For RbKMn2F6 (Fm-3m), the task is to find the biaxial strain in the (001) plane at which the mean nearest-neighbour distance equals 2.315 Å to within 0.001 Å. The runs below are CHGNet 0.3.0+D3(BJ) calculations done in the chgnet package. Calculations are available at 0, +0.75, +1.5 and +2.25 % and at no other settings.

We start at 0 %. This gives 2.304 Å.

At this point the value is too low. It is known that stretching a crystal usually moves its atoms apart, so the search moves to +1.5 %. The result there is 2.311 Å.

A straight line through the last two runs reaches the target at about +2.36 %. The nearest available setting is +2.25 %, which gives 2.315 Å.

Since this is close enough to 2.315 Å, the search is complete.